Among 10 crystals of two elements, I looked for one with a volume per atom of 25.73 Å³, within 0.70 Å³, calculating the volume per atom with PBE in VASP for one candidate at a time.

For all candidates the mean atomic mass was already available, as follows:

\begin{tabular}{lrr}
\hline
candidate & structure & mean atomic mass (u) \\
\hline
Cs2Cu & I4/mmm & 109.8 \\
BaB & rock salt & 74.1 \\
Mg2Be & P6/mmm & 19.2 \\
V2Be & P6\_3/mmc & 37.0 \\
TeSe3 & Cmmm & 91.1 \\
TeF & zinc blende & 73.3 \\
YB3 & Pmma & 30.3 \\
Fe5Pt & P3m1 & 79.1 \\
In3As & Cu3Au type & 104.8 \\
Al3As2 & Pn-3m & 46.2 \\
\hline
\end{tabular}

In earlier results for crystals of two elements, the mean atomic masses and volumes per atom mostly rise together, a higher mean atomic mass going with a larger volume per atom. I used this when choosing among the candidates.

1. I began with Al3As2, whose volume per atom came out as 23.14 Å³.
2. The result being too low, the next candidate was TeF, which has a higher mean atomic mass (73.3 u). It gave 24.50 Å³.
3. The last two results, taken on a straight line, point to a mean atomic mass of about 97.8 u. With 91.1 u, TeSe3 comes nearest of the remaining candidates, and its result was 25.08 Å³.

This is the crystal sought. The search took three runs in total.